# Matching a wanted density within a set of crystals that contain oxygen

Here we have 15 crystals that contain oxygen. We want one whose density is 5.01 g/cm³, give or take 0.10 g/cm³. The runs use MACE-MPA-0+D3(BJ) in MACE, one candidate at a time.

The known values of the mean atomic mass are these:

```
candidate   structure  mean atomic mass (u)
Li2ZrTeO6          R3                    33
MgZn3O4          P3m1                    36
LaPO4        I4_1/amd                    39
Al2CO           P-6m2                    20
LaTiAlSnO6      F-43m                    43
Ca2In2O5         Ima2                    43
SiGeO4             P2                    27
Mg2SO4           P2/c                    21
ZrTiPb2O6        Pmm2                    65
BaTi2PbO6        Amm2                    54
LaScHf2O7          C2                    59
Ca2TiSnO6       Fm-3m                    34
ScNbSi2O8       I-4m2                    27
ScAlO3            R3m                    24
ScBiSO2          I4mm                    64
```

The mean atomic mass helps us here. In earlier results for crystals that contain oxygen, crystals with a higher mean atomic mass mostly also had a higher density. We begin with LaScHf2O7 and obtain 6.34 g/cm³. This is too high. So we pick a crystal with a lower mean atomic mass: LaTiAlSnO6, with 43 u. It gives 6.20 g/cm³. The result is too high. A crystal with a lower mean atomic mass should help. We choose Li2ZrTeO6, at 33 u, and get 4.97 g/cm³. So this is the crystal we were looking for.